Which of 11 crystals of space group I4/mmm has a density of states near the Fermi level of 0.240 states/eV per atom, within 0.020 states/eV per atom? Candidates are calculated one at a time with PBEsol in SIESTA. All crystal structures had previously been relaxed using r2SCAN. The mean atomic mass of each candidate is already known and is listed below.

| candidate | mean atomic mass (u) |
|---|---|
| Fe2PdPt5 | 149.2 |
| Fe2CoPt5 | 143.3 |
| CoNi2Si6 | 38.3 |
| BaRu2As2 | 97.9 |
| ZrPd7As2 | 98.6 |
| LuOs2Si2 | 122.3 |
| ScZn2Ge2 | 64.2 |
| Al2NiPt | 76.9 |
| Cu2AgAu | 108.0 |
| CrIn2F4 | 51.1 |
| Ag3Sn4 | 114.1 |

The choice of candidates is guided by earlier results for crystals of space group I4/mmm. In these, the density of states near the Fermi level is mostly higher when the mean atomic mass is higher. The search starts with LuOs2Si2, which gives 0.580 states/eV per atom. The value lies above the target. The next choice is Al2NiPt, with a lower mean atomic mass of 76.9 u. It gives 0.412 states/eV per atom. Too high a result calls for a lower mean atomic mass. The candidate CrIn2F4, at 51.1 u, gives 0.305 states/eV per atom. Since the value is too high, CoNi2Si6 is taken next for its lower mean atomic mass of 38.3 u. The result is 0.158 states/eV per atom. The search ended without a match after four runs. Based on the results so far and the search rule, the sought crystal should have a mean atomic mass between 38.3 u and 51.1 u. None of the untried candidates falls in this range. The closest result was that of CrIn2F4, with 0.305 states/eV per atom.